We look for a crystal with a Young's modulus of 138 GPa within 9 GPa among 11 crystals of space group Cm. Each candidate gets its own MACE-MPA-0 calculation in MACE. Earlier calculations give the mean nearest-neighbour distance of each candidate, as the following table lists.

| candidate | mean nearest-neighbour distance (Å) |
|---|---|
| Ga3InSb4 | 2.70 |
| Zr2Hf2SeS7 | 2.56 |
| Al8In2Sb4AsP5 | 2.46 |
| AlGa7As7P | 2.46 |
| Li3Al2GaO6 | 1.80 |
| Mg2ZnCdS4 | 2.42 |
| InB5N6 | 1.56 |
| In2SiGeO7 | 1.77 |
| Nb3CoNi7 | 2.57 |
| Na2Pt4Se3S3 | 2.50 |
| Ca5MgSe6 | 2.75 |

Earlier results for crystals of space group Cm show that those with a larger mean nearest-neighbour distance mostly have a lower Young's modulus. We use this to guide the choice. Mg2ZnCdS4 comes first. Its Young's modulus is 54 GPa. The result falls short of the target. Next comes In2SiGeO7, whose mean nearest-neighbour distance is smaller at 1.77 Å, and it yields 137 GPa. With this the target 138 GPa is reached, and this crystal is our answer. The search uses two runs.